We look for the pressure at which Ti2Fe4SnC (P4/mmm) has a lattice parameter c of 5.722 Å, within 0.003 Å, and run LDA calculations in VASP 6.6.1 to find it. Only 0, 2.5, 5 and 10 GPa are available as settings for the runs.

Our first run uses 0 GPa and returns 5.741 Å.

With the value too high, we turn to 2.5 GPa, because pressure usually shortens the lattice parameters. This run gives 5.723 Å.

That is within the tolerance, so no further runs are needed.